Search over strain along [111] under uniaxial stress for a chosen mean nearest-neighbour distance in Si3As4 (P-43m)

Question: at which strain along [111] under uniaxial stress does the mean nearest-neighbour distance of Si3As4 (P-43m) reach 2.357 Å, within 0.002 Å? Answered by calculations with r2SCAN in VASP. Available settings for the runs: -4.5, -3, -1.5 and 0 %. No other values can be run.

The first calculation, at 0 %, yields 2.398 Å. Value too high at this point. Because stretching a crystal usually moves its atoms apart, the correction points toward −3 %. Run at −3 %: 2.370 Å. A linear estimate gives about −4.4 %. Run at −4.5 %, nearest possible: 2.357 Å. That meets the target: at −4.5 %, 2.357 Å, after three runs.